The aim is to find the biaxial strain in the (0001) plane at which the in-plane stress of AlBiO3 (R3c) comes to −3.80 GPa, within 0.80 GPa. Calculations with PBE in CP2K are used for this. Runs can be carried out at the following settings only: -2, -1, +1 and +2 %.

At +2 %, the first calculation yields 7.07 GPa.

It is known that more stretching needs more tensile stress. With the current value too high, this points to −1 % as the next setting, which gives −3.96 GPa. The target is −3.80 GPa, and this result falls within the tolerance. The search ends after two runs.